The aim was a band gap of 0.89 eV for Se (P3_221), within 0.02 eV, by adjusting the strain along [0001] under uniaxial stress. All runs were HSE06@PBE calculations in GPAW. Bear in mind that the structures were relaxed with a different method, PBE+D3(BJ), before these runs. The calculations can only be run at -2, -1, 0, +1 and +2 %.

I started at 0 %, which gave 0.98 eV. Too high, then, though from one point there's no telling which way to go. I therefore did a second run at +2 %, which came out at 0.76 eV. Going by a straight line through the two most recent runs, the target should lie near +0.8 %. I used the nearest available setting, +1 %, which gave 0.88 eV. That falls within the tolerance, so no further runs were needed.